### A search for a set band gap across crystals of space group R3

We search 15 crystals of space group R3 for a band gap of 2.01 eV within 0.10 eV, running PBE+D3(BJ) in GPAW 26.7.0 on one candidate after another.

The table below lists the formation energy of each candidate from earlier calculations.

```
candidate	formation energy (eV/atom)
Pt3Se5S	-0.38
YSbI6	-1.23
YScCl6	-2.36
TiPbCl6	-1.52
AsPI6	-0.46
Ni3P3TeCl3	-0.23
ZrHfTiS6	-1.59
Pt3Se4S2	-0.39
Pt3Te5Se	-0.39
CrWGe2Te6	0.01
TiPbBr6	-1.29
MgGeBr6	-1.09
Sn3Se4S2	-0.43
TiPbI6	-1.01
SnPbI6	-0.77
```

For crystals of space group R3, earlier results link a higher formation energy to a smaller band gap in most cases, and the search follows this trend.

Starting with SnPbI6, we obtain 0.63 eV.

Below target. Next comes TiPbCl6, with a lower formation energy (-1.52 eV/atom), and the result is 2.00 eV.

That value meets the target, which identifies this crystal and ends the search.